Which strain along [110] under uniaxial stress gives Nb4N3 (I4/mmm) a density of 8.23 g/cm³, within 0.01 g/cm³? We answer this with r2SCAN calculations in VASP. Here the calculation accepts only a few settings, namely -1.5, -0.75, 0, +0.75 and +1.5 %.

Our first setting is 0 %. It gives 8.26 g/cm³. The value so far is too high. Since stretching a crystal usually lowers its density, we move to +1.5 %, which gives 8.20 g/cm³. If we draw a straight line through the last two results, it hits the target near +0.75 %. At +0.75 %, the nearest setting, we obtain 8.23 g/cm³. We stop here: +0.75 % gives 8.23 g/cm³, close enough to 8.23 g/cm³, and the search takes three runs.

The following table gathers each of these runs in the sequence we performed them.

```
strain (%)  density (g/cm³)
0                      8.26
1.5                    8.20
0.75                   8.23
```